At which pressure does the change in volume per atom of Ta2O5 (I4/mmm) reach -3.999 %, within 0.100 %? Calculations with PBE in CP2K answer the question. Calculations are available only at 1.5, 3, 4.5 and 6 GPa.

The search begins at 3 GPa, which gives -2.054 %. This is above the target. One run does not show which way to go, so a second run is made at 1.5 GPa. It gives -1.044 %.

On a straight line through the last two runs, the target falls at roughly 5.9 GPa. The next run is therefore at 6 GPa, which gives -3.997 %. The result is within the tolerance, and with that the search is complete after three runs.